### Choosing the strain along [11-20] under uniaxial stress for a set mean nearest-neighbour distance in KYF4 (R-3m)

At which strain along [11-20] under uniaxial stress does the mean nearest-neighbour distance of KYF4 (R-3m) reach 2.2872 Å, within 0.0008 Å? Calculations with PBEsol in VASP 6.6.1 answer this. Results can be obtained at -3.6, -2.4, -1.2 and 0 % only.

The first run, at -2.4 %, gives 2.2765 Å.

So far the value is too low. It is known that stretching a crystal usually moves its atoms apart. This points to 0 % as the next setting. The result is 2.2869 Å.

This meets the target of 2.2872 Å. The search took two runs.